**Finding the strain along [0001] under uniaxial stress at which SiGe7 (P3m1) reaches a wanted density**

For SiGe7 (P3m1), we ask which strain along [0001] under uniaxial stress gives a density of 5.15 g/cm³, with a tolerance of 0.01 g/cm³, and answer it with Tersoff runs in LAMMPS 22 Jul 2025. Runs can be performed at -4.5, -3, -1.5 and 0 %, but not at any intermediate setting.

At 0 %, the first result is 5.00 g/cm³. Given that stretching a crystal usually lowers its density, we step from a result that is too low to -1.5 %. There we find 5.05 g/cm³. A linear estimate from the last two results points to about -4.5 %, so we run at -4.5 % and obtain 5.15 g/cm³. This lies within the tolerance, which completes the search.